# Setting the mean nearest-neighbour distance of CsSnI3 (cubic perovskite) through the share of Sn replaced by Pb

For CsSnI3 (cubic perovskite), the share of Sn replaced by Pb is sought at which the mean nearest-neighbour distance equals 3.349 Å within a tolerance of 0.003 Å. The calculations use PBEsol in VASP 6.6.1. At settings other than 0, 33.3, 66.7 and 100 %, no runs could be done.

The calculation at 0 % serves as a starting point and gives 3.319 Å. The first run was made at one end of the available range of settings, and its value was too low. Only settings on one side therefore remain, and the next run, at 33.3 %, gives 3.328 Å. The direction was correct, the step too small. Continuing to 66.7 % gives 3.348 Å. This lies within the tolerance, and the search ends after three runs.